How the pressure is chosen to give SrHfTi2O6 (P4/mmm) a wanted mean nearest-neighbour distance

A value of the pressure is looked for at which the mean nearest-neighbour distance of SrHfTi2O6 (P4/mmm) lies within 0.001 Å of 2.033 Å. The calculations are done in SIESTA 5.4.2 with LDA. Calculations can be run only at the following settings: 0, 2, 4 and 6 GPa.

A value of 2.038 Å is found in the first run, which is made at 0 GPa. So far the result is too high. It is known that pressure usually brings the atoms closer together. Accordingly, 4 GPa is tried next, and 2.028 Å is obtained. If a straight line is drawn through the last two results, the target is reached at about 2.0 GPa. The run is made at the nearest available setting, 2 GPa, and gives 2.033 Å. The result is close enough to the target, 2.033 Å, and no further runs are needed. In total, three runs were made.

All runs described above are listed in the table below, in the order in which they were made.

```
pressure (GPa)  mean nearest-neighbour distance (Å)
0                                             2.038
4                                             2.028
2                                             2.033
```